Using SIESTA with LDA, we locate the strain along [100] under uniaxial stress at which Ti4CN3 (C2/m) reaches a volume per atom of 9.32 Å³ to within 0.01 Å³. The available settings are limited to -0.8, 0, +0.8 and +1.6 %.

At 0 %, the first calculation yields 9.29 Å³.

So far the result is too low. From physics, stretching a crystal usually gives it more volume. This points to +0.8 %, and the run gives 9.33 Å³.

This satisfies the tolerance, and the search concludes.

Interpolation between the runs gives about +0.600 % as the setting for exactly 9.32 Å³.